At which number of layers does the electron affinity of HfS2 (CdI2 type) reach 5.39 eV, within 0.01 eV? This section answers the question with optB88-vdW calculations in Quantum ESPRESSO 7.5. The structures used here come from an earlier relaxation with PBE+D3(BJ), not with the method of the present calculations. The runs can only be made at the following settings: 1, 2, 3 and 4 layers.

The search begins with a run at 4 layers, which gives 5.44 eV. The first run was made at an extreme setting, and the result was above the target. This leaves settings on one side only. We therefore try 2 layers next and obtain 5.39 eV. With this result close enough to 5.39 eV, the search ends after two runs.